Task: find the pressure that brings the mean nearest-neighbour distance of TiSi (Pnma) to 2.45 Å (tolerance 0.01 Å). Method: SevenNet-0, program: SevenNet. The set of settings for which results can be obtained is limited to 0, 5, 10 and 20 GPa.

First run: 0 GPa, result 2.49 Å. The value so far is too high. Since pressure usually brings the atoms closer together, the next run uses 5 GPa. It gives 2.47 Å. A straight line through the last two runs reaches the target at about 10.0 GPa. The nearest available setting is 10 GPa, which gives 2.45 Å. The tolerance is met, so no further run is needed.